**The band gap of WMoSe4 (single layer) as a function of share of Se replaced by S**

For WMoSe4 (single layer), the band gap depends on the share of Se replaced by S. We look for the setting that gives 1.380 eV, within 0.004 eV, using PBE+SOC in GPAW. These results rest on structures relaxed with PBE, which is another method than the one used here. The choice is restricted. Runs are possible at 0, 25, 50, 75 and 100 %, and not at values in between.

The search begins at 100 %, and this run gives 1.538 eV. The first setting tried was the outermost one available. The value it produced was too high. Only one direction is left open. The next run uses 50 % and returns 1.390 eV. That step brought us closer but did not reach the target. We go on to 0 % and obtain 1.274 eV. The target lies between the results at 0 % and at 50 %. So the next run is at 25 %, between the two. It gives 1.371 eV. The search ends without a match. The results for 25 % and 50 % bracket 1.380 eV, yet neither falls within the tolerance. We keep 25 % as the closest, at 1.371 eV. A linear estimate places the target near 37 %.